Among 11 films with (10-10) faces that contain nitrogen, I look for an ionisation energy of 6.4 eV within 0.1 eV. Each candidate is calculated in turn with PBE in Quantum ESPRESSO. From earlier calculations, I have the following values of mean nearest-neighbour distance for the candidates.

```
candidate          crystal structure    film  mean nearest-neighbour distance (Å)
Sc2GaN3(10-10)                 P-3m1  10.9 Å                               2.0637
ScInN2(10-10)                   R-3m   3.8 Å                               2.1330
GaN(10-10)                  wurtzite   5.6 Å                               1.8608
Al3GaIn2N6(10-10)               P31m   9.9 Å                               1.9179
ScAl2N3(10-10)                 P-3m1   9.1 Å                               1.9743
InN(10-10)                  wurtzite   9.3 Å                               2.1128
YAl2N3(10-10)                  P-3m1  13.4 Å                               1.9517
AlN(10-10)                  wurtzite   8.1 Å                               1.8323
Sc2InN3(10-10)                 P-3m1  11.2 Å                               2.1355
Sc2AlN3(10-10)                 P-3m1   8.1 Å                               2.0079
BN(10-10)                   wurtzite  15.5 Å                               1.5298
```

Among films with (10-10) faces that contain nitrogen, a larger mean nearest-neighbour distance has mostly gone with a lower ionisation energy in earlier results, and I rely on this to choose among the candidates.

ScAl2N3(10-10) is calculated first and gives 4.1 eV.

The value lies below the target, so I select AlN(10-10), with a smaller mean nearest-neighbour distance of 1.8323 Å. I find 5.6 eV.

Since the value is too low, the next candidate should have a smaller mean nearest-neighbour distance. I take BN(10-10) (1.5298 Å), which yields 6.4 eV.

This crystal matches the target of 6.4 eV within the tolerance, so it is the one I was looking for. The search took three runs.